## VCoSi (half-Heusler): minimum direct gap against biaxial strain in the (001) plane

Which biaxial strain in the (001) plane brings the minimum direct gap of VCoSi (half-Heusler) to 0.85 eV? We accept results within 0.01 eV. Each run is done with the unnamed plane-wave code at the PBEsol level. Only the settings 0, +1, +2 and +3 % are available for runs.

Starting point: 0 %. This gives 1.02 eV. Run one sat at the edge of the available settings. The value it gave was too high. So the search can only move one way from here. Next up is +1 %, which gives 0.93 eV. The last two runs suggest, by a straight line, a setting of about +1.9 %. The closest we can use is +2 %. It gives 0.84 eV. That is within the tolerance of the target. The search ends here.

Below is a record of each run. The first row is the first run made.

| strain (%) | minimum direct gap (eV) |
|---|---|
| 0 | 1.02 |
| 1 | 0.93 |
| 2 | 0.84 |